## Share of Nb replaced by V as a handle on the density of TaNb5N6 (P-62m)

Here's a search for the share of Nb replaced by V at which TaNb5N6 (P-62m) has a density of 9.2 g/cm³ (tolerance 0.1 g/cm³). All runs are r2SCAN, done in VASP 6.6.1. Keep in mind that runs are only possible at 0, 20, 60, 80 and 100 %, so the answer has to be one of those settings.

First run: 60 %, giving 8.7 g/cm³. That's too low, and from one run there's no telling which way to go, so the second run is at 80 %. It gives 8.4 g/cm³. The linear estimate from the last two runs is about 27 %. I used the nearest available setting, 20 %, and got 9.2 g/cm³. That's within the tolerance, so the search is done.